Determination of the pressure at which Al2Cu3Rh3 (R-3m) reaches a target lattice parameter a

This search determines the pressure that brings the lattice parameter a of Al2Cu3Rh3 (R-3m) to 4.187 Å, within 0.003 Å. Calculations use PET-MAD-S 1.6 and are performed in UPET 0.3.1. Runs are available only at the following settings: 0, 2, 4 and 8 GPa.

The initial calculation at 0 GPa yields 4.218 Å.

The current result is too high. It is known that pressure usually shortens the lattice parameters. Accordingly, 2 GPa is chosen next. Result: 4.202 Å.

A straight line through the last two runs reaches the target at about 3.9 GPa. The nearest available setting is 4 GPa, which gives 4.187 Å.

This value lies within the tolerance around the target of 4.187 Å, so the search stops here.